I looked for a crystal among 9 crystals of space group I-4 that contain sulfur whose refractive index is 2.446 to within 0.006, computing one at a time with PBEsol in VASP. Here are the candidates with their band gap, taken from earlier calculations:

```
candidate   band gap (eV)
LiBePS4              2.61
ZnAlGaS4             2.85
ZnIn2S4              1.53
AlGaHgS4             1.79
GeSnS4               2.00
ZnAlCdAgS4           1.50
MgZnGaAgS4           1.80
YPS4                 1.41
Li2CuPS4             2.10
```

Among crystals of space group I-4 that contain sulfur, those with a larger band gap have mostly had a lower refractive index in earlier results. That guides which candidate to try. ZnAlGaS4 goes first and gives a refractive index of 2.403. Fell short. Next, LiBePS4, whose band gap is smaller at 2.61 eV, gives 2.289. That went against the rule of thumb: LiBePS4 is further from the target, so more than the band gap matters. As the value fell short of the target, GeSnS4, whose band gap is smaller at 2.00 eV, was calculated next and gave 2.451. This crystal fits, so the search stops.